At which biaxial strain in the (010) plane does the band gap of LiMnO2 (Pmmn) reach 0.803 eV, within 0.010 eV? Calculations with PBEsol in VASP answer this. No setting other than 0, +0.5, +1 and +1.5 % can be run.

At 0 %, the starting value is 1.046 eV.

Since the first run was already at an end of the range and came out too high, all remaining settings lie on one side. +1 % is next and gives 0.883 eV.

A straight line through the last two runs reaches the target near +1.49 %. The nearest available setting, +1.5 %, gives 0.802 eV.

This lies close enough to the target of 0.803 eV, and the search is complete after three runs.